The question is which of 15 crystals that contain germanium has a minimum direct gap of 4.8 eV, within 0.2 eV. The minimum direct gap is calculated for one candidate at a time with PBEsol in SIESTA 5.4.2. The crystal structures had been relaxed with r2SCAN before these calculations.

Here is the mean atomic mass of each candidate, known beforehand.

| candidate | structure | mean atomic mass (u) |
|---|---|---|
| Hf2SiGeO8 | Cmm2 | 48.8 |
| Si2GeO6 | C222 | 25.0 |
| ZrHfGe2O6 | Pmm2 | 51.1 |
| KAlGeO4 | P31c | 29.0 |
| SiGe7 | P3m1 | 67.1 |
| ZrSi3Ge2N8 | Cc | 30.9 |
| Li2GePbS4 | I-42m | 52.7 |
| Sc2GeTe4 | I-4m2 | 96.1 |
| Zr2GeO6 | P-3m1 | 39.0 |
| Hf3Si6Ge3N16 | P1 | 40.9 |
| SiGe | wurtzite | 50.4 |
| SiGe3O8 | Pmmm | 31.2 |
| ScNbSiGeO8 | I-4m2 | 30.5 |
| Si3GeO8 | P1 | 23.7 |
| ZrHfGe2O8 | I-4 | 45.2 |

For crystals that contain germanium, those whose mean atomic mass is higher have mostly had a minimum direct gap that is smaller, according to earlier results. That guides which candidate comes next.

The first candidate is ZrHfGe2O8, and its minimum direct gap comes out as 4.1 eV.

That is too low, so the next candidate should have a lower mean atomic mass: Hf3Si6Ge3N16, with 40.9 u. It gives 2.9 eV.

Against the tendency, Hf3Si6Ge3N16 moved the value away from the target. Mean atomic mass is clearly not all that counts. I continue. Since the value is too low, a lower mean atomic mass is needed. Si3GeO8 has 23.7 u and gives 5.2 eV.

A straight line through the last two results puts the target at a mean atomic mass of about 26.7 u. Of those left, Si2GeO6 comes nearest (25.0 u). It gives 4.7 eV.

This is the crystal that was looked for, so the search ends here.